The task is to find the biaxial strain in the (001) plane at which HfVCN (P4/mmm) has an in-plane stress of 5.277 GPa, allowing a deviation of 1.000 GPa. To do so, we perform calculations with PBE in VASP. It should be kept in mind that runs are possible at -2, -1, +1 and +2 % and at no other settings.

A first calculation is made at +2 %. The result is 9.810 GPa. Our result is too high, and we use what is known to decide the next step. As more stretching needs more tensile stress, the appropriate setting is −1 %. With it we obtain −6.304 GPa. The last two runs define a straight line, which crosses the target at approximately +1.2 %. At the nearest available setting, +1 %, we obtain 5.391 GPa. The result meets the target of 5.277 GPa within the tolerance, and no further runs are needed.